The question here is which of the 10 crystals of two elements comes to a maximum zone-centre phonon frequency without LO shift of 571 cm⁻¹, to within 20 cm⁻¹. Calculations are done one candidate at a time, with PET-OMAD-S in UPET 0.3.1. The mean atomic mass of each candidate is already known and is listed below.

```
candidate   structure  mean atomic mass (u)
InPd        CsCl type                 110.6
Sc2C        CdI2 type                  34.0
SiC            P6_3mc                  20.0
Cu5Pt            P2/m                  85.5
In2O3            R-3c                  55.5
CaSi2        I4_1/amd                  32.1
BaIn2          P4/nmm                 122.3
W4Mo             R-3m                 166.3
AgW2             Fmmm                 158.5
ZnPt3      Cu3Au type                 162.7
```

The choice was guided by earlier results for crystals of two elements: where the mean atomic mass is higher, the maximum zone-centre phonon frequency without LO shift is mostly lower.

First candidate: AgW2, 182 cm⁻¹. As the result falls short of the target, the next candidate has a lower mean atomic mass. In2O3 (55.5 u) yields 584 cm⁻¹. The result lies within the tolerance, which makes this the crystal being looked for.